**The strain along [0001] under uniaxial stress at which YGe2SbTe5 (P3m1) reaches the target band gap**

This search looks for the strain along [0001] under uniaxial stress at which the band gap of YGe2SbTe5 (P3m1) equals 0.585 eV, with a tolerance of 0.004 eV. The calculations are done with rev-vdW-DF2 in VASP. Results can be obtained at 0, +0.8, +1.6 and +2.4 %, but not at intermediate settings.

The first run, at 0 %, gives 0.497 eV. A value too low at the extreme setting leaves settings on one side only. Of these, +1.6 % comes next. Its result is 0.556 eV.

A straight line through the last two runs reaches the target at about +2.39 %. The nearest available setting is +2.4 %, which gives 0.585 eV. With the target at 0.585 eV, the result falls within the tolerance. The search therefore stops.